# Pressure at which AlB5N6 (Amm2) attains the wanted lattice parameter c

Sought is the pressure at which AlB5N6 (Amm2) has a lattice parameter c of 13.7295 Å, within 0.0040 Å. Calculations with rev-vdW-DF2 in Quantum ESPRESSO 7.5 are used. Runs are restricted to 0, 2, 4 and 8 GPa, and no other settings can be used.

A first run is made at 0 GPa, giving 13.7778 Å. It is known that pressure usually shortens the lattice parameters. With the current value too high, 4 GPa was therefore chosen next, and 13.7298 Å was obtained. This result lies within the tolerance of the target value, so no further runs were made.